Task: find the biaxial strain in the (001) plane at which Pd2Pt2Si3Ge (Pm) has a strain normal to the plane of -2.0 %, within 0.2 %. The runs use PET-OMAD-S in UPET. The available settings are -2, -1, +1 and +2 %, and no others.

At +1 %, the first run gives -1.0 %. So far the value is too high. Since a crystal that is stretched in a plane usually gets thinner across it, we move to +2 %. The result is -2.0 %. The result is close enough to -2.0 %. The search ends after two runs.